The target is a lattice parameter c of 8.025 Å for Ge6TeSe5 (C2/m), to within 0.007 Å. The setting varied is pressure, and each run uses WC in SIESTA. Calculations are available only at the following settings: 0, 0.5, 1 and 2 GPa.

A first calculation at 0 GPa returns 8.112 Å. At this point the value is too high. From physics, pressure usually shortens the lattice parameters, so 1 GPa comes next, with a result of 8.025 Å. That result meets the target of 8.025 Å within the tolerance, so no further runs are needed.